Target: a density of 7.19 g/cm³ ± 0.02 g/cm³ for HgCdSe2 (P-4m2). Parameter varied: pressure. Method: LDA, Quantum ESPRESSO. Only the settings 0, 1, 2, 3 and 4 GPa are available for the calculations.

First setting: 0 GPa. Result: 7.09 g/cm³. At this stage the result is too low, and pressure raises the density. Setting 2 GPa is therefore run next. It gives 7.32 g/cm³.

Estimate (straight line through the last two runs): about 0.9 GPa. Next run at 1 GPa, nearest available. Result: 7.20 g/cm³. The value is within the tolerance, which ends the search after three runs.

Each of the runs described is set out in the table that follows, in the order performed.

```
pressure (GPa)  density (g/cm³)
0                          7.09
2                          7.32
1                          7.20
```